Search for the strain along [001] under uniaxial stress that yields a target volume per atom in MnGe4Te3Se2 (I4mm)

This search addresses the strain along [001] under uniaxial stress at which MnGe4Te3Se2 (I4mm) attains a volume per atom of 24.998 Å³ (tolerance 0.030 Å³), using SevenNet 0.13.0 at the SevenNet-l3i5 level. The accessible settings were limited to -1, 0, +1 and +2 %, and no intermediate values were considered.

The search is started at 0 %, where 25.214 Å³ is obtained. Because stretching a crystal usually gives it more volume and the current value was too high, -1 % was chosen for the next run, giving 25.006 Å³. This result is within the tolerance, so the search was concluded.